**Which of the films with (100) faces has the wanted ionisation energy**

This section describes a search among 14 films with (100) faces for an ionisation energy of 7.713 eV, allowing 0.090 eV. Candidates are calculated one at a time with PBE in CP2K 2026.2. These calculations start from structures relaxed with PBEsol, not with the method used for the properties themselves. The table below lists the band gap of each candidate, as known from earlier calculations.

| candidate | crystal structure | film | band gap (eV) |
|---|---|---|---|
| Ga3As2P(100) | Imm2 | 5.9 Å | 0.25 |
| Cd2PbS3(100) | Imm2 | 8.4 Å | 1.78 |
| AlGaO3(100) | C2/m | 11.7 Å | 3.15 |
| Ga2InAs2P(100) | Imm2 | 8.1 Å | 1.08 |
| ZnSiN2(100) | Pna2_1 | 10.5 Å | 2.17 |
| BaSrHf2O6(100) | I-42m | 11.6 Å | 3.75 |
| YAgTe2(100) | P-42_1m | 6.9 Å | 1.37 |
| TaAlO4(100) | C2/m | 17.4 Å | 3.82 |
| AlInO3(100) | C2/m | 18.9 Å | 2.56 |
| CuAgS(100) | Cmcm | 7.8 Å | 1.51 |
| Cd2Hg3Te3Se2(100) | Imm2 | 9.0 Å | 0.93 |
| LiGeBO4(100) | I-4 | 11.3 Å | 3.46 |
| Ga5SbAs2P2(100) | I-4m2 | 8.0 Å | 0.61 |
| LiInO2(100) | I4_1/amd | 4.3 Å | 1.89 |

For films with (100) faces, earlier results indicate that the ionisation energy is mostly higher where the band gap is larger. The choice of candidates follows this trend.

The search opens with LiInO2(100), which gives 5.553 eV. This is too low, so the next candidate should have a larger band gap. We take TaAlO4(100), with a band gap of 3.82 eV, and obtain 7.657 eV. The result agrees with the target within the tolerance, so the search ends with this crystal.